Using MACE with MACE-MPA-0, the estimated Vickers hardness is calculated for candidates from 16 crystals of space group Pm, one at a time, until one reaches 3.34 GPa within 0.10 GPa.

Earlier calculations give the following values of volume per atom for the candidates.

| candidate | volume per atom (Å³) |
|---|---|
| Si10GeSn | 21.80 |
| SiGeSn4N8 | 15.14 |
| AlIn3SbAs2P | 28.51 |
| Ga3In5Sb4P4 | 28.82 |
| Ga2In2Sb3As | 31.50 |
| Ga7InAs8 | 24.47 |
| SiGeSn2 | 28.19 |
| AlGa2SbAs2 | 25.49 |
| Si3Ge3Sn2 | 25.04 |
| AlGa2As2P | 22.60 |
| Ga3InSbAs2P | 25.99 |
| GaIn5As4P2 | 27.63 |
| InBAsP | 19.47 |
| Ga6Sb2AsP3 | 24.02 |
| GeSn2N4 | 15.61 |
| In6As4PN | 26.34 |

In earlier work on crystals of space group Pm, those with a larger volume per atom were mostly found to have a lower estimated Vickers hardness. Candidates are picked with this in mind. The first candidate is Ga6Sb2AsP3, whose estimated Vickers hardness comes out at 5.01 GPa. This is too high, so a crystal with a larger volume per atom comes next: Ga2In2Sb3As, whose volume per atom is 31.50 Å³. It gives 3.24 GPa. This meets the target of 3.34 GPa to within tolerance, and the search among the crystals ends.